For TaWN2 (Pmm2), the share of N replaced by C yielding a density of 14.56 g/cm³ to within 0.04 g/cm³ is sought. PBE calculations with VASP are used for this purpose. Only the settings 0, 25, 50, 75 and 100 % were accessible to the calculations.

At 50 %, a value of 15.04 g/cm³ is obtained. This exceeds the target, and with only one run available the direction of change is unknown. A run at 75 % gives 14.84 g/cm³. The change was in the correct direction yet insufficient. A run further along, at 100 %, yields 14.58 g/cm³. The tolerance is therefore satisfied, and the search was completed after three runs.

A complete list of the runs, in order of execution, is provided in the following table.

\begin{tabular}{lr}
\hline
share replaced (\%) & density (g/cm³) \\
\hline
50 & 15.04 \\
75 & 14.84 \\
100 & 14.58 \\
\hline
\end{tabular}